**The maximum zone-centre phonon frequency without LO shift of Zn2Cd4TeS5 (P3m1) as a function of the pressure**

Using UPET 0.3.1 with PET-OMAD-S, we search for the pressure at which the maximum zone-centre phonon frequency without LO shift of Zn2Cd4TeS5 (P3m1) equals 329.7 cm⁻¹ to within 0.7 cm⁻¹. Calculations can be run only at the settings 0, 0.5, 1 and 2 GPa.

We start with 0 GPa and obtain 322.5 cm⁻¹. Since the first run sat at an extreme setting and gave too low a value, only one direction is left to search. The next run used 1 GPa. It gave 329.9 cm⁻¹. That lies close enough to the target of 329.7 cm⁻¹, and the search is complete after two runs.